The share of Ni replaced by Pt at which the formation energy of Al5CoNi3Ru (Amm2) comes to -0.658 eV/atom, within 0.009 eV/atom, is sought. Calculations were performed with PBE in SIESTA 5.4.2. No settings other than 0, 33.3, 66.7 and 100 % were considered in the calculations.

The first run, at 33.3 %, gives -0.720 eV/atom. The result lies below the target. To find the direction, a second run is performed at 66.7 %, which yields -0.788 eV/atom. The target is estimated at about 3 % by a straight line through the two latest runs. The nearest setting that can be used is 0 %, and it gives -0.657 eV/atom. The target -0.658 eV/atom is thereby reached within the tolerance, and no further runs were made.

The runs are summarized in the following table in the order in which they were made.

```
share replaced (%)	formation energy (eV/atom)
33.3	-0.720
66.7	-0.788
0	-0.657
```